For KMg4As2P (P4/mmm), the pressure is sought that brings the lattice parameter a to 4.370 Å, within 0.006 Å, using PET-OMAD-S calculations in UPET 0.3.1. Calculations are available only at 0, 1, 2, 3 and 4 GPa.

At 4 GPa, the first run yields 4.251 Å. So far the result is too low. Because pressure usually shortens the lattice parameters, the search moves to 2 GPa. The result there is 4.305 Å. The linear estimate from the last two runs is about -0.4 GPa. The closest setting available is 0 GPa, which gives 4.371 Å. Result: 0 GPa, giving 4.371 Å, which meets the target after three runs.